At which pressure does the volume per atom of Al6AsP5 (P3m1) reach 20.35 Å³, within 0.03 Å³? We answer this with PBEsol calculations in Quantum ESPRESSO. Keep in mind that runs can be done at 0, 1, 2 and 3 GPa and nowhere in between.

Start with 1 GPa: the result is 20.58 Å³. The value is too high. Since pressure lowers the volume per atom, the next setting to try is 3 GPa, which gives 20.14 Å³. Draw a straight line through the last two results: it hits the target near 2.0 GPa. The nearest setting we can use is 2 GPa, and it gives 20.36 Å³. That is close enough to the target of 20.35 Å³, and we are done after three runs.

Here are all the runs from this text, in the order they were carried out.

\begin{tabular}{lr}
\hline
pressure (GPa) & volume per atom (Å³) \\
\hline
1 & 20.58 \\
3 & 20.14 \\
2 & 20.36 \\
\hline
\end{tabular}